The aim is to find the strain along [0001] under uniaxial stress at which K2MoBr3Cl3 (R3m) has a mean nearest-neighbour distance of 2.7146 Å, to within 0.0006 Å. The runs use PET-OMat-S in UPET. Calculations can be done at -2.25, -1.5, -0.75 and 0 % and at no other setting.

A first run at 0 % comes out at 2.7184 Å. We are too high at the moment. Since stretching a crystal usually moves its atoms apart, -1.5 % is the sensible next step. It comes out at 2.7110 Å. The linear estimate from the last two runs is about -0.77 %. The closest available setting is -0.75 %, and it gives 2.7150 Å. Close enough to the target of 2.7146 Å. The search ends after three runs.